Finding the pressure that gives Ca2N (R-3m) the wanted c-axis Drude plasma energy

Which pressure gives Ca2N (R-3m) a c-axis Drude plasma energy of 0.90 eV, within 0.01 eV? Calculations with PBEsol in SIESTA will tell us. Before any of these calculations, the crystal structures had been relaxed with PBE, which is another method. Our options for the calculation are 0, 1.5, 3 and 4.5 GPa. Any answer has to be one of these.

Starting with 3 GPa, the result is 1.09 eV.

Too high, then. With a single point there's no telling which direction helps, so we try 1.5 GPa and get 1.00 eV.

A straight line through the last two runs hits the target at about -0.2 GPa. The nearest available setting is 0 GPa, and there we get 0.90 eV.

Close enough to 0.90 eV, and the search ends after three runs.